The goal is a formation energy of −1.15 eV/atom, within 0.10 eV/atom. The candidates are 10 crystals of four elements. We compute them one by one using PBE in GPAW 26.7.0.

From earlier calculations, we already know the volume per atom of each candidate. Here they are.

\begin{tabular}{lrr}
\hline
candidate & structure & volume per atom (Å³) \\
\hline
LiMg2Sc3In2 & P-4m2 & 21.9 \\
Sr2HfSnO6 & I4/m & 13.8 \\
GaBSbP3 & P3m1 & 20.3 \\
SiGeSnO6 & P1 & 15.2 \\
KNa2AuO2 & Pnnm & 18.9 \\
HfTaV2N4 & P3m1 & 10.0 \\
Ag2Au2TeSe & Amm2 & 26.3 \\
LaAl2BiO6 & R3 & 11.3 \\
ZrTi2Si3O12 & P1 & 17.1 \\
Na2Bi2SeS3 & Imm2 & 24.8 \\
\hline
\end{tabular}

Earlier results for crystals of four elements show a trend. Those with a larger volume per atom mostly have a higher formation energy. We use this to guide the choice.

The first candidate is SiGeSnO6. Its formation energy comes out at −1.86 eV/atom. We fell short. So we pick ZrTi2Si3O12, which has a larger volume per atom of 17.1 Å³. The result is −2.88 eV/atom. The rule of thumb fails for ZrTi2Si3O12. Its result is further from the target. The volume per atom is only part of the picture. We fell short. So we pick Na2Bi2SeS3, which has a larger volume per atom of 24.8 Å³. The result is −0.72 eV/atom. Use the last two results for a linear estimate. It gives a volume per atom near 23.3 Å³. The best match left is LiMg2Sc3In2, at 21.9 Å³, which gives −0.28 eV/atom. That is a step back. LiMg2Sc3In2 moved away from the target, against the trend. So the volume per atom alone does not decide it. We are above the target. So we look for a smaller volume per atom. KNa2AuO2, at 18.9 Å³, gives −1.08 eV/atom. That is close enough to the target. This crystal is the one, and it took five runs to find.